For ZrHf3O8 (P1), I'm looking for the biaxial strain in the (001) plane that gives a strain normal to the plane of 0.44 % ± 0.10 %, using MACE-MPA-0 in MACE 0.3.16. The settings we could run are -1.5, -0.75, +0.75 and +1.5 %. Nothing in between was computed.

First run at +0.75 %: −0.48 %. A crystal that is stretched in a plane usually gets thinner across it. Given that the value is too low, −0.75 % is the sensible next setting, and it gives 0.48 %. Close enough to the target of 0.44 %. Done after two runs. An interpolation between runs puts exactly 0.44 % at about −0.688 %.